### On the effective electron mass of crystals of three elements and the search for a target value

We search 12 crystals of three elements for an effective electron mass of 1.00 mₑ, allowing a tolerance of 0.03 mₑ. Each candidate is treated individually with GPAW 26.7.0 at the LDA level. The minimum direct gap of each candidate, known from earlier calculations, is listed below.

```
candidate  structure  minimum direct gap (eV)
ScCuS2          P3m1                    1.443
In2IBr            Cm                    0.624
Li2SeO3           Cc                    3.980
Si2SnO6           C2                    3.557
GaInS2           R3m                    0.895
WSeS           P-3m1                    1.766
HfSiO4          Cmmm                    1.746
Au4BrN         P-43m                    1.022
Mg3Te2Se        P3m1                    1.822
Ge2SnO6         C222                    2.619
ZnHgS2        P6_3mc                    0.393
NbGaO4          P2/c                    3.335
```

Among crystals of three elements, previous calculations indicate that a larger minimum direct gap generally accompanies a larger effective electron mass, and the selection is made accordingly.

1. We begin with HfSiO4, for which the effective electron mass comes out as 0.54 mₑ.
2. This result is too low, so a crystal with a larger minimum direct gap is chosen next: NbGaO4, with a minimum direct gap of 3.335 eV. It gives 0.99 mₑ.

Accordingly, this is the crystal in question, and the search ends here.